Among 15 crystals of space group P2/m, we looked for one with a band gap of 3.35 eV, within 0.30 eV. The band gap was calculated with HSE06@PBE in GPAW 26.7.0, candidate by candidate. The crystal structures had been relaxed with PBEsol before these calculations. The table below lists the known mean atomic mass of each candidate.

| candidate | mean atomic mass (u) |
|---|---|
| NaMgHI2 | 60.4 |
| La4SeSO4 | 73.1 |
| NaLi2F3 | 15.6 |
| CaY2Te4 | 104.0 |
| MgInSe2I | 84.8 |
| Mg4ZnCdO6 | 30.9 |
| NaLaMg4P4 | 38.3 |
| Mg3SbAs | 53.9 |
| Mg4ZnSnO6 | 31.4 |
| BaSrSb4O12 | 50.2 |
| NaLaZn4P4 | 54.7 |
| MgBe5B4O12 | 13.8 |
| Si3SnO8 | 27.6 |
| Hf3SiO8 | 57.6 |
| YAl2GaN4 | 33.6 |

Earlier results for crystals of space group P2/m showed a pattern. Those with a higher mean atomic mass mostly had a smaller band gap. This guided the choice.

The search began with CaY2Te4, which gave 1.26 eV.

The value fell short, so we moved to a lower mean atomic mass. MgInSe2I, at 84.8 u, gave 1.18 eV.

The result for MgInSe2I moved away from the target. This went against the rule of thumb. So mean atomic mass was not all that counted. The search went on. As the last value lies below the target, NaMgHI2, with a lower mean atomic mass of 60.4 u, follows. It yields 3.21 eV.

This was the crystal we were looking for. The search stopped.